Minimum direct gap across crystals that contain carbon: a targeted search

This experiment searches 10 crystals that contain carbon for a minimum direct gap of 1.82 eV, with a tolerance of 0.03 eV. The minimum direct gap of each candidate is obtained separately with HSE06 in VASP 6.6.1. The crystal structures had been relaxed beforehand with PBEsol.

The candidates with their known mean atomic mass are as follows.

| candidate | mean atomic mass (u) |
|---|---|
| HfSi2C3 (P6_3mc) | 45.12 |
| TiSiC2 (R3m) | 24.99 |
| CsRb3CuIrC4 (P3m1) | 69.31 |
| SiSn3C4 (P-43m) | 54.03 |
| HfSiC2 (Cm) | 57.65 |
| Sc2CF2 (P-3m1) | 27.98 |
| TiC3O8 (Cmmm) | 17.66 |
| BaGeCO (P3m1) | 59.49 |
| Cs2PtC2 (P-3m1) | 96.98 |
| HfSi5C6 (P3m1) | 32.58 |

Within crystals that contain carbon, the mean atomic mass and the minimum direct gap have so far tended to move in opposite directions, those with a higher mean atomic mass mostly having a smaller minimum direct gap. This informs the selection.

1. First to be calculated is HfSiC2, with 1.52 eV.
2. This is too low, so a crystal with a lower mean atomic mass is taken next: HfSi5C6, with 32.58 u. It gives 1.81 eV.

This crystal meets the target of 1.82 eV, which concludes the search after two runs.